The question addressed here is what strain along [001] under uniaxial stress gives Zn2TeSe (P-4m2) a band gap of 0.852 eV, within 0.004 eV. It is answered by a sequence of PBEsol calculations in VASP. Calculations are available only at the following settings: 0, +1, +2 and +3 %.

The initial setting is 0 %, and the corresponding result is 0.910 eV. At the extreme setting used first, the value was too high. This leaves only the settings on one side to be tried. The run at +1 % gives 0.886 eV.

From the last two runs, a linear estimate puts the target at about +2.4 %. Of the settings available, +2 % lies closest, and there the result is 0.855 eV. The result is within the tolerance, so no further run is needed. In total, three runs were made.